# Searching among films that contain aluminium for a target minimum direct gap

Using r2SCAN+D3(BJ) in the unnamed code, we calculate the minimum direct gap of 13 films that contain aluminium one at a time until one comes to 3.2 eV, within 0.1 eV. The following table collects the mean nearest-neighbour distance of the candidates, as found in earlier calculations.

| candidate | crystal structure | film | mean nearest-neighbour distance (Å) |
|---|---|---|---|
| Al2InAsN2(11-20) | P3m1 | 3.5 Å | 1.9340 |
| Al3GaO6(11-20) | R-3 | 9.8 Å | 1.8029 |
| GaAlP2(110) | I-42d | 9.6 Å | 2.3330 |
| AlInBiAs(11-20) | R3m | 20.1 Å | 2.5610 |
| NbAlO4(010) | Pbcn | 16.9 Å | 1.8443 |
| AlGaInAs3(010) | Imm2 | 6.2 Å | 2.4828 |
| GaAlN2(100) | P-4m2 | 14.1 Å | 1.8798 |
| ZnAlInO4(11-20) | R3m | 6.6 Å | 1.8937 |
| Al2GaInN4(100) | I-4 | 11.3 Å | 1.8795 |
| ScAlO3(11-20) | R3c | 5.1 Å | 1.8796 |
| Sc4AlGaN6(010) | C2/m | 9.2 Å | 2.0523 |
| ScAl2InN4(11-20) | P3m1 | 6.6 Å | 1.9118 |
| AlGa4P5(100) | Imm2 | 5.8 Å | 2.3289 |

We choose with a rule drawn from earlier results for films that contain aluminium: a larger mean nearest-neighbour distance mostly means a smaller minimum direct gap.

The search begins with ScAl2InN4(11-20), which gives 1.8 eV.

The value is below the target, so we turn to a crystal with a smaller mean nearest-neighbour distance. For Al3GaO6(11-20), at 1.8029 Å, the result is 4.3 eV.

A straight line through the last two results puts the target at a mean nearest-neighbour distance of about 1.8508 Å. Of the candidates left, NbAlO4(010) comes nearest (1.8443 Å), and it gives 3.2 eV.

Since the result lies within the tolerance, this is the crystal sought and no further candidates need checking.